**Dependence of the lattice parameter a of SrO (rock salt) on share of O replaced by S**

For SrO (rock salt), the share of O replaced by S was sought at which the lattice parameter a equalled 6.08 Å to within 0.04 Å. The lattice parameter a was calculated with PBE using VASP. The calculations were restricted to 0, 25, 50, 75 and 100 %, and no other settings were available.

The search began at 75 %, where the result was 5.91 Å.
The result fell short of the target. With only one run, the direction of change was not yet known, so a further run was made at 100 %, which gave 6.06 Å.
This met the target of 6.08 Å within the tolerance, and no further runs were made.